Here is how I searched 12 crystals of space group P-6m2 that contain nitrogen for a density of 10.17 g/cm³, within 0.40 g/cm³. The runs used LDA in VASP, one candidate at a time. Here are the candidates with their known mean atomic masses:

```
candidate    mean atomic mass (u)
AlB5N6                      13.76
Al4B4AsP3N4                 23.44
Zr3MoN4                     53.21
Nb2VN3                      46.46
Zr5Hf3N8                    68.98
TiTaN2                      64.21
MgSiN2                      20.10
Hf2Nb3N5                    70.57
TaRu2N3                     70.85
Nb3Cr2N5                    45.27
HfTi3N4                     47.26
HfMoN2                      75.61
```

Earlier results for crystals of space group P-6m2 that contain nitrogen show that those with a higher mean atomic mass mostly have a higher density. I used that to pick the next candidate.

The first candidate was Al4B4AsP3N4. Its density came out at 2.74 g/cm³. That is too low, so I picked a crystal with a higher mean atomic mass: Zr5Hf3N8, at 68.98 u. It gave 10.02 g/cm³. This one fits, so I stopped here.